MgZnSi2N4 (P2_1): adjusting strain along [001] under uniaxial stress to reach a given minimum direct gap

For MgZnSi2N4 (P2_1) I look for the strain along [001] under uniaxial stress that brings the minimum direct gap to 3.902 eV within 0.005 eV. The runs are LDA calculations done in CP2K. Before these calculations I relaxed the crystal structures with a different method, PBE. Calculations can be done at -4.5, -3, -1.5 and 0 % and at no other settings.

I start at 0 % and obtain 3.945 eV. The first run used a setting at one end of the available range, and its result was too high. Only the settings on one side of it are left, so I run −1.5 % next. It gives 3.939 eV. That moved toward the target without reaching it. I continue in the same direction to −3 % and get 3.905 eV. This meets the target of 3.902 eV within the tolerance, so no further run is needed.